Finding the biaxial strain in the (0001) plane at which Zr2Hf3Te5S5 (P3m1) reaches the wanted volume per atom

For Zr2Hf3Te5S5 (P3m1), the aim is to find the biaxial strain in the (0001) plane at which the volume per atom becomes 26.77 Å³, within 0.03 Å³. This was done with r2SCAN+D3(BJ), using VASP. I should say that runs are possible at 0, +0.5, +1 and +1.5 % and at nothing in between.

I started at 0 %, which gave 26.40 Å³. The value so far is too low. Since stretching a crystal usually gives it more volume, the next setting belongs on the side that corrects this, so I tried +0.5 %, which gives 26.59 Å³. Drawing a straight line through the last two results puts the target at roughly +0.97 %. The closest setting I could use was +1 %, and it gave 26.78 Å³. This result is close enough to 26.77 Å³, so no further runs are needed. The search took three runs in total.